At which biaxial strain in the (001) plane does the maximum zone-centre phonon frequency without LO shift of ZnSe (P4/nmm) reach 224.6 cm⁻¹, within 1.0 cm⁻¹? We answer this with PBE+D3(BJ) calculations in VASP. The available runs cover -3, -1.5, 0, +1.5 and +3 % and no other settings.

Starting at 0 %, the calculation gives 243.8 cm⁻¹. The value lies above the target. A single run gives no direction, so we try -1.5 % next and obtain 249.3 cm⁻¹. We turn back and run at +1.5 %, on the other side, which gives 234.8 cm⁻¹. The last two runs, joined by a straight line, point to roughly +3.6 %. At +3 %, the nearest available setting, the result is 224.9 cm⁻¹. The result matches the target of 224.6 cm⁻¹ within the tolerance, and the search stops after four runs.